At what biaxial strain in the (001) plane does the minimum direct gap of Sr3HfSnO7 (I4mm) reach 3.365 eV, within 0.007 eV? Calculations with PBEsol in VASP 6.6.1 are used to answer this. The available settings are limited to 0, +0.75, +1.5 and +2.25 %.

At 0 %, the first run yields 3.406 eV. With the extreme setting already giving too high a value, only settings in one direction are left to test. Next is +0.75 %, with a result of 3.361 eV.

This meets the target of 3.365 eV within the tolerance, and no further runs are needed. By interpolation, the setting for exactly 3.365 eV is about +0.683 %.